This search looked for the share of Rh replaced by Ag that gave Rh (fcc) a volume per atom of 16.0 Å³, within 0.1 Å³. The volume per atom was calculated with PET-OMat-S, using UPET 0.3.1. Calculations could be done only for the settings 0, 25, 50 and 75 %, and no values between or beyond these were available.

The first setting tried was 75 %, and the result was 16.8 Å³. The value from the first run was too high, and that run had been made at one end of the range of settings. This left only settings on one side, and of these 25 % was run next, giving 14.9 Å³. From a straight line through the two most recent runs, the target lay at about 54 %. The next run was made at 50 %, the nearest available setting, and gave 15.9 Å³. As this was close enough to 16.0 Å³, the search was finished.